### Target density search across crystals of space group P3_121

Goal: find which of 11 crystals of space group P3_121 has a density of 1.7 g/cm³, within 0.3 g/cm³. We calculate the density one candidate at a time with PBEsol in the unnamed plane-wave code. Known beforehand for all candidates, the mean atomic mass is:

\begin{tabular}{lr}
\hline
candidate & mean atomic mass (u) \\
\hline
Li & 6.94 \\
Cs & 132.91 \\
Cu & 63.55 \\
Mg & 24.30 \\
CuCl & 49.50 \\
Se & 78.97 \\
Te & 127.60 \\
HgO & 108.29 \\
HgTe & 164.09 \\
S & 32.06 \\
Al & 26.98 \\
\hline
\end{tabular}

Within crystals of space group P3_121, earlier results show that a higher mean atomic mass mostly means a higher density. The search relies on this rule for these crystals only.

First candidate: S. Its density comes out at 2.2 g/cm³. That is too high, so we move to a crystal with a lower mean atomic mass: Mg, at 24.30 u. It gives 1.8 g/cm³. This crystal fits 1.7 g/cm³, so the search closes after two runs.